Task: among 9 crystals of space group I-4m2, identify one whose minimum direct gap is 0.708 eV to within 0.060 eV. The minimum direct gap is obtained with PBEsol calculations in Quantum ESPRESSO, one crystal at a time. For reference, earlier calculations provide the mean nearest-neighbour distance of every candidate:

```
candidate   mean nearest-neighbour distance (Å)
Ga4InN5                                   1.974
BaSrCu4O4                                 1.964
Mg2HgTe2Se                                2.698
Cd2PbS3                                   2.584
YSc2InN4                                  2.237
Y2TeSe2                                   2.784
TiSiSn2O8                                 1.779
Mg5TeSe4                                  2.598
LiLaTa2O7                                 2.012
```

Earlier results suggest that, for crystals of space group I-4m2, a larger mean nearest-neighbour distance usually comes with a smaller minimum direct gap, so we choose accordingly.

Candidate 1 is Cd2PbS3, with a minimum direct gap of 1.201 eV. The result is too high, so a crystal with a larger mean nearest-neighbour distance comes next: Y2TeSe2, with a mean nearest-neighbour distance of 2.784 Å. It gives 0.628 eV. Linearly, the target corresponds to a mean nearest-neighbour distance of about 2.756 Å. Among the remaining crystals, Mg2HgTe2Se, with 2.698 Å, is nearest. It gives 0.722 eV. That matches the target within the tolerance, and the search is complete after three runs.